Task: find the biaxial strain in the (100) plane at which the band gap of Mg2SiSnAs4 (I-4) reaches 1.363 eV, within 0.010 eV. Each run calculates the band gap with r2SCAN in VASP. Only the settings -2, -1, 0, +1 and +2 % are available for runs.

At −2 %, the first calculation gives 1.622 eV. The first run used an end of the available range and gave a value above the target. Only settings on one side remain, so −1 % is run next. It gives 1.594 eV. Since the last step fell short, the next run goes on to 0 % and gives 1.552 eV.

The direction was right but the step too short. Going further, to +1 %, gives 1.500 eV. Continuing in the same direction to +2 % gives 1.366 eV. This meets the target 1.363 eV within the tolerance. The search ends here, after five runs.